The task is to determine the biaxial strain in its plane that brings the maximum zone-centre phonon frequency without LO shift of GeS2 (single layer) to 448.8 cm⁻¹ ± 0.8 cm⁻¹, by calculations with PBE in GPAW. Runs can be performed at -0.8, 0, +0.8 and +1.6 % and at no other settings.

The search begins at 0 %, which gives 454.1 cm⁻¹. A second point is needed, as the first is too high and says nothing about the trend. At +1.6 % the value is 443.4 cm⁻¹.

By a linear estimate from the two most recent runs, the target lies at about +0.79 %. At +0.8 %, the nearest available setting, the result is 448.7 cm⁻¹. With the target at 448.8 cm⁻¹, the result falls within the tolerance. The search therefore stops.